**Finding the pressure at which Si2SnC (Pmm2) reaches a target lattice parameter b**

The aim of this numerical experiment is to find the pressure at which the lattice parameter b of Si2SnC (Pmm2) reaches 4.5078 Å, within 0.0070 Å, using PET-OMat-S calculations in UPET. Only the settings 0, 1.5, 3 and 4.5 GPa are admissible in the runs, which means that the search proceeds over these values alone.

At 0 GPa, the starting point of the search, the result is 4.6569 Å. As the current result is too high and pressure usually shortens the lattice parameters, the search continues on the side this indicates, with 1.5 GPa. That run gives 4.5846 Å. Fitting a straight line to the last two results suggests a setting of about 3.1 GPa. The run at 3 GPa, which is closest to this estimate, gives 4.5204 Å. Since the previous step was in the right direction but too short, we proceed to 4.5 GPa, where the result is 4.4871 Å. No setting reaches the target of 4.5078 Å within the tolerance. The results for the neighbouring settings 3 GPa and 4.5 GPa lie on either side of it, and 3 GPa, with 4.5204 Å, is the closer one. A straight line through both results crosses the target at approximately 3.6 GPa.